The search covers 11 crystals with the half-Heusler structure, of which one with a static permittivity of 8.4, to within 0.9, is required. Each candidate is calculated individually with PBE in VASP 6.6.1. For each candidate, the minimum direct gap has been determined in earlier calculations. These values are collected below.

| candidate | minimum direct gap (eV) |
|---|---|
| NaLiSe | 2.51 |
| ZrCoSb | 1.73 |
| ZrCoP | 2.00 |
| NaLiS | 3.09 |
| KNaO | 1.92 |
| NaBeAs | 1.73 |
| ZrPtSi | 1.87 |
| LiMgN | 2.33 |
| TiPtSi | 1.74 |
| TaFeSb | 1.48 |
| TiCoSb | 1.70 |

Among crystals with the half-Heusler structure, a larger minimum direct gap has in earlier results mostly gone together with a lower static permittivity. The search draws on this tendency.

1. The search begins with LiMgN, whose static permittivity is calculated to be 10.6.
2. This result is too high, so a crystal with a larger minimum direct gap is taken next: NaLiSe, with a minimum direct gap of 2.51 eV. It gives 8.6.

With this value, the crystal meets the target of 8.4 and the search is complete after two runs.